Which of 11 crystals that contain aluminium has an effective electron mass of 0.39 mₑ, within 0.01 mₑ? The effective electron mass is calculated for one candidate at a time, with r2SCAN in GPAW. The structures used here come from an earlier relaxation with PBEsol. Below, the band gap of each candidate is given as found in earlier calculations.

| candidate | band gap (eV) |
|---|---|
| AlGa2InSb4 (Pm) | 0.690 |
| ZnAl4CdO8 (F-43m) | 3.881 |
| AlIn2N3 (R3) | 1.012 |
| AlInP2 (R3m) | 1.679 |
| AlIn2AsP2 (P3m1) | 1.180 |
| Al2O3 (R-3c) | 7.019 |
| GaAl3N4 (Cm) | 4.182 |
| LuAlO3 (P6_3/mmc) | 4.220 |
| AlInO3 (P6_3/mmc) | 3.018 |
| Al2AgAuS4 (P222_1) | 1.766 |
| LuAlGa2O6 (R3) | 3.876 |

Among crystals that contain aluminium, a larger band gap mostly goes with a larger effective electron mass, according to earlier results. The search uses this to choose the next candidate.

1. For Al2AgAuS4, the first candidate, the calculated effective electron mass is 0.22 mₑ.
2. To bring the value up, the search moves to a larger band gap. With 4.220 eV, LuAlO3 is chosen, and it gives 0.38 mₑ.

This is the crystal that was sought, and no further candidates need to be checked.